**In-plane stress of MgCd2SnO4 (Pmm2) as a function of biaxial strain in the (001) plane**

We look for the biaxial strain in the (001) plane that brings the in-plane stress of MgCd2SnO4 (Pmm2) to -0.8 GPa. A deviation of 0.2 GPa is allowed. The method is PBE, in VASP. Runs are possible only at -1.6, -0.8, +0.8 and +1.6 %.

The first run is at -1.6 %. It gives -1.6 GPa. The current value is too low. Physics tells us that more stretching needs more tensile stress. This points to +0.8 %, which gives 0.7 GPa. The last two runs give a straight line. It reaches the target at about -0.77 %. We run at -0.8 %, the nearest setting, and get -0.8 GPa. The value lies within the tolerance, so we stop.

The runs are collected in the following table, in the order they were made.

| strain (%) | in-plane stress (GPa) |
|---|---|
| -1.6 | -1.6 |
| 0.8 | 0.7 |
| -0.8 | -0.8 |